### Searching crystals of space group P2_1/c that contain fluorine for a target volume per atom

Which of 11 crystals of space group P2_1/c that contain fluorine has a volume per atom of 11.73 Å³, to within 0.20 Å³? We calculate the volume per atom one candidate at a time with PBE+U in VASP.

The mean atomic mass is already known for every candidate and is listed below.

```
candidate  mean atomic mass (u)
CoCu3F6                    36.4
VTlOF4                     49.6
NiTeO3F                    42.2
MnSb2F8                    40.9
MnTeO3F                    41.6
NiSeO3F                    34.1
NaLi2VF6                   20.2
Li3VF6                     18.6
CoPbF5                     51.6
Fe3CuO2F6                  31.4
NiSO3F                     26.3
```

For crystals of space group P2_1/c that contain fluorine, earlier results suggest that the mean atomic mass and the volume per atom tend to rise together. That helps in choosing which candidate to try.

First we calculate CoCu3F6 and obtain 12.67 Å³. The result is above the target. Next is Fe3CuO2F6, with a lower mean atomic mass of 31.4 u, which gives 11.89 Å³. This crystal is the one we were looking for.